# Selection by Young's modulus within a set of crystals of three elements

We sought to identify which of 12 crystals of three elements has a Young's modulus of 386.4 GPa, to within 10.0 GPa, by calculating the Young's modulus of one candidate at a time with MACE-MPA-0 in MACE. Prior calculations have established the volume per atom of all the candidates, and we summarise them as follows.

```
candidate	structure	volume per atom (Å³)
Zr2TiS6	P-3m1	17.8
HfPbO3	cubic perovskite	14.4
Zn3CdO4	P4/mmm	11.2
MnFeCo	I4mm	11.2
Nb3CN2	P-6m2	11.2
ZrWS4	I-4	26.6
Hf3SnS8	P2	22.0
In2AsP	Ima2	28.1
Ag3Ru3Mo2	Amm2	15.7
VAlB4	Pmmm	8.1
CoNi2Ru	P3m1	11.8
LiInTe2	Fd-3m	27.5
```

For crystals of three elements, previous calculations indicate that those with a larger volume per atom mostly have a lower Young's modulus, and the next candidate was chosen on this basis. We began with ZrWS4, for which the Young's modulus was calculated to be 10.8 GPa. With the result below the target, the search moved to VAlB4, whose volume per atom is smaller at 8.1 Å³, and obtained 386.9 GPa. As the value lies within the tolerance, this is the crystal sought, found after two runs.